Screening crystals of space group Cmcm for a target formation energy

Which of 8 crystals of space group Cmcm has a formation energy of -0.8943 eV/atom, within 0.0400 eV/atom? The formation energy is calculated with PBE in Quantum ESPRESSO, one candidate at a time. Earlier calculations give the following values of mean nearest-neighbour distance for the candidates.

| candidate | mean nearest-neighbour distance (Å) |
|---|---|
| SrCuBiS3 | 2.57 |
| BaCoSO | 2.27 |
| K4As3 | 3.01 |
| TiSi2 | 2.50 |
| Ti2As2O | 2.10 |
| TiFeO3 | 2.01 |
| K4P3 | 2.85 |
| K4Sb3 | 3.30 |

As a guide, earlier data on crystals of space group Cmcm show that the formation energy is mostly higher for those whose mean nearest-neighbour distance is larger.

The first candidate is TiFeO3, with a calculated formation energy of -2.0836 eV/atom.

Too low. Moving to a larger mean nearest-neighbour distance, the next candidate is K4P3 (2.85 Å), with a result of -0.4038 eV/atom.

The linear estimate from the last two results is a mean nearest-neighbour distance of about 2.60 Å. SrCuBiS3, with 2.57 Å, is the nearest remaining candidate. Its result is -0.9058 eV/atom.

The result agrees with the target of -0.8943 eV/atom within the tolerance. The search ends with this crystal.